**Searching crystals of space group Fddd that contain oxygen for a given lattice parameter a**

There are 8 candidates, all crystals of space group Fddd that contain oxygen. The goal is a lattice parameter a of 7.525 Å, with a tolerance of 0.060 Å. Calculations use PBE in Quantum ESPRESSO 7.5, one crystal at a time. The mean atomic mass of all candidates is already at hand:

| candidate | mean atomic mass (u) |
|---|---|
| Cr2SiO4 | 28.0 |
| AuHO | 71.3 |
| Na2SO4 | 20.3 |
| ScHO | 20.7 |
| YHO | 35.3 |
| Na2SeO4 | 27.0 |
| LaHO | 52.0 |
| InHO | 43.9 |

The choice is guided by earlier results for crystals of space group Fddd that contain oxygen. There, a higher mean atomic mass usually means a larger lattice parameter a.

First up: ScHO, with a calculated lattice parameter a of 6.818 Å. This undershoots. The search turns to YHO, whose mean atomic mass is higher at 35.3 u. The result is 7.279 Å. By a linear estimate, the target lies near a mean atomic mass of 43.1 u. The next candidate is InHO (43.9 u), the closest left. It gives 7.517 Å. This is the crystal sought. The search ends.